Which of 10 crystals that contain oxygen has a longitudinal speed of sound of 4.943 km/s, within 0.080 km/s? We calculate the longitudinal speed of sound one candidate at a time with PBEsol+U in the unnamed code. For all candidates, the mean atomic mass is known in advance:

```
candidate           mean atomic mass (u)
BaCaHf2O6 (Fm-3m)                     63
Ba2ZrSnO6 (P4/mmm)                    58
SrCeO3 (P3m1)                         55
BaSrHfTiO6 (Pmmm)                     55
ScAuO2 (R-3m)                         68
KLaZr2O6 (P4/mmm)                     46
BaSrHf2O6 (Cmmm)                      68
BaSrZrTiO6 (F-43m)                    46
KLaSn2O6 (P4/mmm)                     51
Ba2ZrTiO6 (P4/mmm)                    51
```

We use a trend from earlier results for crystals that contain oxygen: where the mean atomic mass is higher, the longitudinal speed of sound is mostly lower.

1. First candidate: SrCeO3, with 5.161 km/s.
2. Above target. Ba2ZrSnO6 has a higher mean atomic mass, 58 u, and gives 6.527 km/s.
3. For Ba2ZrSnO6, the value moved away from the target. The mean atomic mass does not explain everything, so we keep searching. Since the result is too high, the next candidate has a higher mean atomic mass: ScAuO2, at 68 u, giving 4.990 km/s.

That is the crystal we were after. The search ends.